Runs with MACE-MPA-0 in MACE 0.3.16 search for the share of Sr replaced by La that brings the volume per atom of SrSi2 (I4_1/amd) to 22.0 Å³, within 0.1 Å³. The available settings are 0, 25, 50, 75 and 100 %, and nothing in between can be run.

A first calculation at 100 % returns 21.4 Å³. Run one took an extreme setting and fell short. Settings on one side are all that is left. Trying 50 % gives 22.0 Å³. This lies within the tolerance. Done in two runs.